### Looking through crystals of space group P4/mmm that contain oxygen for a suitable elastic constant C44

The question here is which of 12 crystals of space group P4/mmm that contain oxygen has an elastic constant C44 of 112.26 GPa, within 3.00 GPa. The elastic constant C44 is calculated one candidate at a time with PET-OMat-S in UPET 0.3.1. The volume per atom of each candidate is already known from earlier calculations and is listed in the table below.

| candidate | volume per atom (Å³) |
|---|---|
| Sr2TaFeO6 | 13.04 |
| ZrCdSeO2 | 18.84 |
| Ba2InPO6 | 13.80 |
| Ba2VPO6 | 12.73 |
| Ba2TiMnO6 | 12.98 |
| LaCrSO2 | 15.14 |
| KGdCr2O6 | 11.40 |
| LaVSO2 | 15.46 |
| La2AlCoO6 | 11.09 |
| Ba2TaSbO6 | 15.57 |
| Sr2MnFeO6 | 11.81 |
| Ba2VBiO6 | 15.37 |

For crystals of space group P4/mmm that contain oxygen, previous calculations suggest that a larger volume per atom usually goes together with a smaller value of the elastic constant C44. The search made use of this trend.

The first calculation is for ZrCdSeO2 and gives 17.03 GPa. Since the result is below the target, a crystal with a smaller volume per atom is chosen next. This is Ba2VPO6, whose volume per atom is 12.73 Å³, and it gives 89.20 GPa. The result lies below the target, so KGdCr2O6 is tried next, as its volume per atom is smaller (11.40 Å³). It gives 91.08 GPa. This is too low, so the next candidate has a smaller volume per atom: La2AlCoO6, with 11.09 Å³. It gives 113.79 GPa. This is within the tolerance of the target, so this crystal is the one that was looked for.